Calculations with MACE-MPA-0 in MACE 0.3.16 are used to find which of 14 crystals of space group I4/mmm reaches a volume per atom of 13.6 Å³, within 0.6 Å³. We go through the candidates one by one. The table below gives the mean atomic mass of each candidate, which is known in advance.

| candidate | mean atomic mass (u) |
|---|---|
| CuAuSn | 126 |
| EuPd2Si2 | 84 |
| Cd4Sb2O | 101 |
| Y2InTl5 | 164 |
| Ga2Pd5Pt | 108 |
| Pb5Te4Se | 163 |
| Sc3In2N5 | 43 |
| Ni3PtSi4Ge4 | 65 |
| Ba2Tl2CuO6 | 77 |
| BaMo2As2 | 96 |
| Fe2Pt3 | 139 |
| LaO2 | 57 |
| Ta2AlRuPb4O12 | 76 |
| Ba4ZrHfPb2O12 | 71 |

We can make use of earlier results for crystals of space group I4/mmm. In those, the mean atomic mass and the volume per atom mostly rise together, so a higher mean atomic mass points to a larger volume per atom. We begin with EuPd2Si2. Its volume per atom comes out as 18.1 Å³. Too high. To bring the value down, we move to a lower mean atomic mass. The next candidate is LaO2 with 57 u, and it gives 14.0 Å³. The calculation for LaO2 gives 14.0 Å³, which is close enough. This is the answer.